Among 10 crystals of space group F-43m, I searched for one with a band gap of 2.52 eV, to within 0.10 eV, calculating candidates one by one with revPBE in PySCF. Before these calculations I relaxed the structures with PBEsol.

I already have the mean atomic mass for all candidates, as follows.

```
candidate    mean atomic mass (u)
TiNbAlMo                     65.9
Si5PbN8                      32.8
TiNbRhMo                     84.9
KCaNbPbO6                    47.5
SmScIr4                     160.7
CaSO4                        22.7
CsRbLiInCl6                  55.3
Si5GeN8                      23.2
TiNbRuMo                     84.4
KCaZrNbO6                    35.9
```

In earlier results for crystals of space group F-43m, the mean atomic mass and the band gap mostly move in opposite directions, with a higher mean atomic mass usually meaning a smaller band gap. This guides my choice.

My first calculation is for KCaZrNbO6. The result is 2.36 eV.

That is too low, so I take a crystal with a lower mean atomic mass: Si5PbN8, with 32.8 u. It gives 2.55 eV.

That matches the target of 2.52 eV, so the search ends here after two runs.